The question here concerns Mg4TeSeS2 (P3m1): for what biaxial strain in the (0001) plane is its density equal to 2.973 g/cm³, within 0.005 g/cm³? I address it with PBEsol, as implemented in GPAW. Calculations are available only at the following settings: -2, -1, 0, +1 and +2 %.

At 0 %, the starting point, the result is 2.957 g/cm³. The value so far is too low. Since stretching a crystal usually lowers its density, I move to -1 %, which gives 2.984 g/cm³. Since the results for -1 % and 0 % enclose the target of 2.973 g/cm³ and no setting lies between these two, the search cannot go further, although neither result is within the tolerance. A linear estimate puts the target at about -0.6 %. The best available setting is -1 %, with 2.984 g/cm³.